Finding the strain along [001] under uniaxial stress that gives Mg3ZnO4 (P4/mmm) a chosen volume per atom

The volume per atom of Mg3ZnO4 (P4/mmm) is to be brought to 9.376 Å³, within 0.010 Å³, by varying the strain along [001] under uniaxial stress. Each run is a rigid-ion Morse calculation in LAMMPS. Runs are possible only at the following settings: -4.5, -3, -1.5 and 0 %.

A first run at -1.5 % yields 9.347 Å³. So far the value is too low, and stretching a crystal usually gives it more volume. Hence the next run uses 0 %. Result: 9.410 Å³. The search ends without a match. Between -1.5 % and 0 % the result passes through 9.376 Å³, but neither run falls within the tolerance. -1.5 % comes closest with 9.347 Å³, and a straight line between the two results suggests about -0.8 %.